The strain along [001] under uniaxial stress at which the transverse strain of CdTe (zinc blende) reaches −0.45 %, within 0.06 %, is sought by calculations with PBE in the unnamed plane-wave code. Only the settings -1.6, -0.8, +0.8 and +1.6 % are available for runs.

The first run, at −0.8 %, gives 0.31 %.

The value obtained so far is too high. Since a crystal that is stretched in one direction usually shrinks across it, +1.6 % was run next, and −0.62 % was obtained.

A straight-line estimate through the last two points gives about +1.16 %. The nearest available setting is +0.8 %, and it yields −0.31 %.

Neither +0.8 % nor +1.6 % gives a result within the tolerance, although the target of −0.45 % lies between them and no setting exists between the two. The best of them is +0.8 %, at −0.31 %. A straight line between their results meets −0.45 % at about +1.16 %.